This search looks among 13 crystals of space group P4/mmm for one whose formation energy equals −2.798 eV/atom, within 0.100 eV/atom. Candidates are calculated one after the other with SevenNet-0 in SevenNet 0.13.0. The following table gives the mean nearest-neighbour distance of the candidates, as obtained in earlier calculations.

| candidate | mean nearest-neighbour distance (Å) |
|---|---|
| In6Pt | 2.9372 |
| Pb2TeSe | 3.2034 |
| Ba2LaTaO6 | 2.2887 |
| SrCaTi2O6 | 2.1120 |
| ScAl2GaN4 | 2.0246 |
| SrCaSn2O6 | 2.2090 |
| SrCaNb2O6 | 2.1941 |
| Zr2TeN | 2.6721 |
| VRuSi4 | 2.4917 |
| Y2TiAlO6 | 2.0301 |
| LiAlPb2O6 | 2.2613 |
| Nb4WMo5 | 2.7889 |
| MnAl2Ir | 2.5973 |

In earlier results for crystals of space group P4/mmm, the formation energy mostly rises with the mean nearest-neighbour distance, so that a larger mean nearest-neighbour distance goes with a higher formation energy. The candidates are chosen accordingly.

The search begins with Y2TiAlO6, which gives −3.071 eV/atom. Since the value is too low, a candidate with a larger mean nearest-neighbour distance is chosen next. This is SrCaNb2O6, whose mean nearest-neighbour distance is 2.1941 Å, and its result is −2.734 eV/atom. With −2.734 eV/atom, SrCaNb2O6 meets the target, and no further candidates need to be calculated.